We search 14 films with (111) faces for one with a work function of 4.883 eV, allowing 0.050 eV either way. Each candidate is calculated on its own, with LDA in GPAW.

Before we start, it helps to look at the mean nearest-neighbour distance of each candidate. These values come from earlier calculations:

| candidate | crystal structure | film | mean nearest-neighbour distance (Å) |
|---|---|---|---|
| Mg9CdHg2(111) | – | 8 Å, Hg at the surface | 3.021 |
| Mg3Cd(111) | – | 8 Å, Cd at the surface | 3.051 |
| MnPt3(111) | Cu3Au type | 4.4 Å | 2.666 |
| Al(111) | fcc | 4.7 Å | 2.818 |
| Ir3Si4Ge2(111) | – | 10 Å, Ge at the surface | 2.423 |
| Te(111) | Pm-3m | 7.3 Å | 2.981 |
| LiCd(111) | Fd-3m | 11.2 Å | 2.737 |
| CoSi2(111) | fluorite | 9.2 Å | 2.277 |
| Li3Sb(111) | Cu3Au type | 11.8 Å | 2.847 |
| Mg9CdBi2(111) | – | 8 Å, Bi at the surface | 3.051 |
| Al3Co(111) | Cu3Au type | 4.3 Å | 2.536 |
| IrSi2(111) | – | 10 Å, Si at the surface | 2.415 |
| Al2Au(111) | antifluorite | 6.9 Å | 2.553 |
| Mg9CdAg2(111) | – | 8 Å, Ag at the surface | 2.981 |

We can use a trend seen in earlier results for films with (111) faces. Those with a larger mean nearest-neighbour distance mostly have a smaller work function, which tells us where to look.

1. We start with IrSi2(111). Its work function comes out as 5.230 eV.
2. We are above the target, which points to a larger mean nearest-neighbour distance. The next candidate is Al2Au(111), with a mean nearest-neighbour distance of 2.553 Å, and it gives 4.553 eV.
3. The linear estimate from the last two results is a mean nearest-neighbour distance of about 2.486 Å. Among those left, Al3Co(111) is nearest at 2.536 Å, and its result is 4.655 eV.
4. That is too low, so next we try a crystal with a smaller mean nearest-neighbour distance: Ir3Si4Ge2(111), whose mean nearest-neighbour distance is 2.423 Å. It gives 4.843 eV.

We have found our crystal, so the search is finished.